The question is at which biaxial strain in the (001) plane the strain normal to the plane of HfSiSnO6 (P2) reaches -1.19 %, within 0.20 %. Calculations with MACE-MPA-0 in MACE answer it. No runs can be made at settings other than -2, -1, +1 and +2 %.

The first setting is -2 %. It yields 2.19 %.
The current value is too high. It is known that a crystal that is stretched in a plane usually gets thinner across it. The next setting is chosen on that basis. The run uses -1 %. It gives 1.10 %.
A straight line through the last two runs reaches the target at about +1.1 %. The nearest available setting is +1 %. It gives -1.08 %.
This value is within the tolerance around the target of -1.19 %. The search is complete after three runs.